Calculations with SevenNet-l3i5+D3(BJ) in SevenNet serve to find the biaxial strain in the (0001) plane at which the in-plane stress of ZrSnSe3S (P3m1) equals -1.5 GPa within 0.3 GPa. Runs could be performed at -2.4, -1.2, +1.2 and +2.4 % and at no other settings.

The search starts at +1.2 %, which gives 1.4 GPa. It is known that more stretching needs more tensile stress. As the current value is too high, the next run uses -1.2 % and gives -1.5 GPa. This falls within the tolerance, which concludes the search.